Which crystal should we pick? The candidates are 13 crystals that contain aluminium. The goal is an elastic constant C44 of 119 GPa, within 3 GPa. We compute the elastic constant C44 of each candidate separately, with optB88-vdW in VASP. Before we start, here is the formation energy of each candidate, taken from earlier calculations.

| candidate | structure | formation energy (eV/atom) |
|---|---|---|
| TiAl | P4/mmm | −0.420 |
| YAl3 | Cu3Au type | −0.468 |
| TaAlRu2 | Heusler | −0.725 |
| MnAlCoSi | F-43m | −0.403 |
| Li2TiAl | Heusler | 0.037 |
| Al3Co2 | P-3m1 | −0.497 |
| LiAlAg2 | Heusler | −0.270 |
| Al2CoNi | Heusler | −0.616 |
| NbAlRu2 | Heusler | −0.655 |
| AlRu2Mo | Heusler | −0.303 |
| Al2Co | antifluorite | −0.377 |
| Al4PN3 | P-43m | −1.167 |
| Al2CoPt | Heusler | −0.777 |

Here a rule from crystals that contain aluminium helps. As the formation energy goes up, the elastic constant C44 mostly goes down in these crystals. We choose accordingly.

The first candidate is Al2Co. Its elastic constant C44 comes out at 47 GPa. To bring the value up, the next candidate has a lower formation energy: Al4PN3 (−1.167 eV/atom). The result is 120 GPa. So this is the crystal that matches the target of 119 GPa. The search ends.